This entry searches 8 crystals that contain mercury for one with a Debye temperature of 159 K, within 5 K. Each candidate is calculated in turn with LDA in GPAW 26.7.0. Earlier calculations already give the mean nearest-neighbour distance for every candidate, as listed here.

```json
[
  {"candidate": "CdHgS2", "structure": "P-4m2", "mean nearest-neighbour distance (Å)": 2.498},
  {"candidate": "NiCu2Hg", "structure": "P4/mmm", "mean nearest-neighbour distance (Å)": 2.599},
  {"candidate": "CdHg2S3", "structure": "I-4m2", "mean nearest-neighbour distance (Å)": 2.506},
  {"candidate": "ZnHg3Te4", "structure": "P-4m2", "mean nearest-neighbour distance (Å)": 2.716},
  {"candidate": "HgS", "structure": "zinc blende", "mean nearest-neighbour distance (Å)": 2.522},
  {"candidate": "ZnHgSeS", "structure": "P3m1", "mean nearest-neighbour distance (Å)": 2.407},
  {"candidate": "LuHgSn", "structure": "half-Heusler", "mean nearest-neighbour distance (Å)": 2.899},
  {"candidate": "BeHgS2", "structure": "P-4m2", "mean nearest-neighbour distance (Å)": 2.218}
]
```

The choice here is guided by earlier results for crystals that contain mercury, where a larger mean nearest-neighbour distance has mostly come with a lower Debye temperature.

The search starts with NiCu2Hg, which gives 316 K. That is above the target. Next comes LuHgSn, with a larger mean nearest-neighbour distance of 2.899 Å, and it gives 56 K. Drawing a straight line through the two latest results, the target should lie near a mean nearest-neighbour distance of 2.780 Å. The closest remaining candidate is ZnHg3Te4 (2.716 Å), which yields 157 K. This crystal is within the tolerance, and the search is complete.